Calculations with r2SCAN in VASP tell us at which thickness of a film with (111) faces the ionisation energy of Cu2O (Pn-3m) equals 4.85 eV within 0.01 eV. The available runs use 4.8, 7.2, 9.7 and 12.1 Å, and nothing lies in between.

Starting at 12.1 Å, we find 4.79 eV. The search starts at the end of the available range, but the value there is too low. As a result, every remaining candidate lies on one side, and 7.2 Å comes next. It yields 4.88 eV. The target lies between the results at 7.2 Å and 12.1 Å, so the next run is at 9.7 Å, between them. It gives 4.85 eV. This meets the target: at 9.7 Å, the value is 4.85 eV. In total, the search needs three runs.